# Picking out a crystal with the right density from crystals of two elements

Among 12 crystals of two elements, we look for one whose density comes to 14.545 g/cm³, allowing 0.400 g/cm³ either way. We calculate the density with PBEsol in VASP 6.6.1, one crystal at a time.

The table below lists the mean atomic mass of each candidate, which is already known:

```json
[
  {"candidate": "GaNi", "structure": "CsCl type", "mean atomic mass (u)": 64.2},
  {"candidate": "Ti2In", "structure": "P6_3/mmc", "mean atomic mass (u)": 70.2},
  {"candidate": "TaPd2", "structure": "Immm", "mean atomic mass (u)": 131.3},
  {"candidate": "HfSi", "structure": "NiAs type", "mean atomic mass (u)": 103.3},
  {"candidate": "PtRu3", "structure": "P-6m2", "mean atomic mass (u)": 124.6},
  {"candidate": "ScGe", "structure": "Cmcm", "mean atomic mass (u)": 58.8},
  {"candidate": "Ag3W", "structure": "Fm-3m", "mean atomic mass (u)": 126.9},
  {"candidate": "SiSn7", "structure": "Cm", "mean atomic mass (u)": 107.4},
  {"candidate": "SnO2", "structure": "Pbca", "mean atomic mass (u)": 50.2},
  {"candidate": "In2Pd", "structure": "Immm", "mean atomic mass (u)": 112.0},
  {"candidate": "Ta3C2", "structure": "P6_3/mmc", "mean atomic mass (u)": 113.4},
  {"candidate": "NaHg", "structure": "Cmcm", "mean atomic mass (u)": 111.8}
]
```

Among crystals of two elements, a higher mean atomic mass mostly goes together with a higher density, as earlier results show. This gives us a useful hint for choosing the next candidate.

First we take PtRu3, for which the density is 15.031 g/cm³. Since the value exceeds the target, the next candidate should have a lower mean atomic mass. The calculation for In2Pd, whose mean atomic mass is 112.0 u, gives 9.646 g/cm³. Too low. So the next pick has a higher mean atomic mass. Ta3C2, with 113.4 u, gives 14.402 g/cm³. Because this result is within the tolerance, this crystal is the one we were looking for.